Density of WN (WC type) as a function of strain along [1-100] under uniaxial stress

At which strain along [1-100] under uniaxial stress does the density of WN (WC type) reach 15.831 g/cm³, within 0.010 g/cm³? Calculations with PBE in VASP are used to find out. Runs can be done only at -1.6, -0.8, 0, +0.8 and +1.6 %, and at no other settings.

At +0.8 %, the first result is 15.766 g/cm³. So far the result is too low, and stretching a crystal usually lowers its density. That points to 0 %, and the run there gives 15.829 g/cm³. Close enough to 15.831 g/cm³, so no further runs are needed.